Calculations with MACE-MPA-0 in MACE are used to find which of 11 crystals that contain niobium reaches a volume per atom of 14.76 Å³, within 0.20 Å³. We go through the candidates one by one.

The mean atomic mass is already known for every candidate. It is listed below.

```
candidate    structure  mean atomic mass (u)
ZrHfNb2O8         C222                    49
Zr2Ta5NbSi4       Cmm2                   108
TaNbN             P3m1                    96
NbMoN2           P-3m1                    54
ZrNb3Si4          Pmm2                    60
TaNb            P4/nmm                   137
TaNbIn2Fe4        R-3m                    91
YNbO4          P-42_1m                    41
Nb3MoN4          Pm-3m                    54
ScNbSn2O6         Amm2                    47
NaNbO3             R3m                    33
```

For crystals that contain niobium, earlier results suggest a pattern. Where the mean atomic mass is higher, the volume per atom is mostly larger as well. We let this guide the search. The search opens with NbMoN2, whose volume per atom turns out to be 10.49 Å³. The value is below the target. We therefore choose Zr2Ta5NbSi4, which has a higher mean atomic mass of 108 u, and obtain 16.89 Å³. Following the straight line through the last two results leads to a mean atomic mass near 90 u. The best match left is TaNbIn2Fe4, at 91 u. Its value is 14.84 Å³. That is close enough to 14.76 Å³, and the search ends with this crystal.